The aim here is to find the isotropic strain at which the minimum direct gap of BAs (zinc blende) reaches 3.29 eV, to within 0.01 eV. This was done with calculations using PBE in the unnamed plane-wave code. Because the available runs cover just -3, -2.5, -2, -1.5, -1, 0, +0.5, +1, +1.5, +2, +2.5 and +3 %, the question can only be answered to the resolution of these settings.

The first run, at -3 %, gives 3.37 eV. The first run used the setting at one end of the available range, and the value it gave was too high. This meant that only the settings on one side of it were left to try, so the next run used 0 %, which gave 3.26 eV. A linear estimate based on the last two runs gives about -0.82 %. The nearest available setting is -1 %, and there the result is 3.29 eV. As this falls within the tolerance, no further runs were needed.